# Screening of crystals of space group Amm2 that contain tin for a target Fermi velocity

From a set of 13 crystals of space group Amm2 that contain tin, a crystal with a Fermi velocity of 4.2 ×10⁵ m/s, within 0.3 ×10⁵ m/s, is to be found by successive PBEsol calculations with VASP.

The mean atomic mass of each candidate, known beforehand, is listed below.

```json
[
  {"candidate": "Ca2SnSb", "mean atomic mass (u)": 80},
  {"candidate": "SrCdSn2", "mean atomic mass (u)": 109},
  {"candidate": "SnPbSbCl", "mean atomic mass (u)": 121},
  {"candidate": "CaCdSn2", "mean atomic mass (u)": 97},
  {"candidate": "GeSnSbCl", "mean atomic mass (u)": 87},
  {"candidate": "BaCdSn2", "mean atomic mass (u)": 122},
  {"candidate": "SnPbPF", "mean atomic mass (u)": 94},
  {"candidate": "InCuSn", "mean atomic mass (u)": 99},
  {"candidate": "CdSnSbCl", "mean atomic mass (u)": 97},
  {"candidate": "Ca2AgSn", "mean atomic mass (u)": 77},
  {"candidate": "YCdSn2", "mean atomic mass (u)": 110},
  {"candidate": "InAgSn", "mean atomic mass (u)": 114},
  {"candidate": "Ca2GaSn", "mean atomic mass (u)": 67}
]
```

Among crystals of space group Amm2 that contain tin, a higher Fermi velocity has mostly been found together with a higher mean atomic mass in earlier work. The selection is guided accordingly.

For SrCdSn2, chosen as the starting candidate, the Fermi velocity is found to be 7.0 ×10⁵ m/s.

As the result is too high, GeSnSbCl is calculated next, its mean atomic mass of 87 u being lower. It yields 6.3 ×10⁵ m/s.

The result lies above the target, and the next candidate is therefore Ca2GaSn, whose mean atomic mass is lower at 67 u. A value of 4.4 ×10⁵ m/s is obtained.

This result is within the tolerance, so this crystal was identified as the one sought.